# Identification of a crystal with a prescribed effective electron mass among crystals of space group P-6m2

Among 15 crystals of space group P-6m2, a crystal with an effective electron mass of 0.14 mₑ within 0.03 mₑ is sought. The candidates are calculated one after another with PBEsol in the unnamed code.

Values of the minimum direct gap are available from earlier calculations for all candidates and are collected in the table below.

```
candidate	minimum direct gap (eV)
Y2GaInO6	2.6
LuGaIn2O6	1.5
Pb6SeS5	1.2
Mg4As2Te	0.9
Y2BeAs2Te	1.4
ScAlBi2O6	1.5
YSc2AlO6	3.5
BaLa3As3S	1.1
Mg4As2S	0.6
KCaLuH6	2.0
LuSc2AlO6	3.6
Pb6TeSe5	0.8
La2ScAlO6	3.4
Lu2ScAlO6	2.9
AuBiS2	1.4
```

In earlier results for crystals of space group P-6m2, crystals with a larger minimum direct gap were mostly found to have a larger effective electron mass, and this was taken into account in choosing the next candidate. The first crystal examined is BaLa3As3S, and its effective electron mass is 1.12 mₑ. This result is too high, so a crystal with a smaller minimum direct gap is taken next: Mg4As2S, with a minimum direct gap of 0.6 eV. It gives 0.13 mₑ. This crystal is therefore the one that was sought, and the search was concluded after two runs.